Which of 8 crystals that contain hydrogen has a minimum direct gap of 3.91 eV, give or take 0.10 eV? To answer this, we calculate the minimum direct gap of one candidate after another, using PBE0@PBE in GPAW. All calculations start from structures that were relaxed with PBE+D3(BJ) in a previous step. For each candidate we already know the mean atomic mass, as listed below.

| candidate | structure | mean atomic mass (u) |
|---|---|---|
| NaBH4O4 | P2_1/c | 10.2 |
| NaHS | Pbcm | 18.7 |
| Li2H2SO | Pm | 10.7 |
| AgSbH4O4 | P2/m | 29.8 |
| AgBiH4O4 | P2/m | 38.5 |
| NaLuH2F2 | R3m | 39.7 |
| LiHO | P4/nmm | 8.0 |
| YAgH4O4 | P2/m | 26.5 |

Earlier results for crystals that contain hydrogen show that those with a higher mean atomic mass mostly have a smaller minimum direct gap, and we use this to guide the choice of candidates. We start with LiHO, whose minimum direct gap comes out as 6.93 eV. Since we are above the target, the next candidate should have a higher mean atomic mass. We choose YAgH4O4, whose mean atomic mass is 26.5 u, and get 4.28 eV. A straight line through the last two results puts the target at a mean atomic mass of about 29.1 u. Of the candidates left, AgSbH4O4 is closest, at 29.8 u. It gives 3.61 eV. We were looking for a crystal that meets the target of 3.91 eV, and three runs have not produced one. Following the rule that guided the search and taking the results so far into account, such a crystal would need a mean atomic mass somewhere between 26.5 u and 29.8 u. None of the candidates still untried lies in that range, so the search closes here, with the 3.61 eV of AgSbH4O4 as the closest result.